The task is to find which of 12 crystals of the CsCl type has a maximum zone-centre phonon frequency without LO shift of 200 cm⁻¹, to within 6 cm⁻¹. Calculations with HSE06 in the unnamed code give the maximum zone-centre phonon frequency without LO shift of one candidate at a time. The following table reports the volume per atom of each candidate as known from earlier calculations.

| candidate | volume per atom (Å³) |
|---|---|
| NiSn | 15.8 |
| AlNi | 11.7 |
| PtRu | 14.5 |
| AgRu | 15.1 |
| NiPt | 12.8 |
| CoNi | 11.5 |
| ZrCo | 17.0 |
| VMo | 14.1 |
| AlRu | 13.1 |
| VRh | 14.1 |
| VPt | 15.4 |
| FeCo | 11.8 |

Among crystals of the CsCl type, a larger volume per atom mostly goes with a lower maximum zone-centre phonon frequency without LO shift, as earlier results show. The search uses this to pick candidates.

A calculation for AlRu, the first candidate, yields 317 cm⁻¹.

The value lies above the target, and ZrCo, with a larger volume per atom of 17.0 Å³, comes next. The calculation yields 197 cm⁻¹.

With this result, the search has found the crystal it looks for.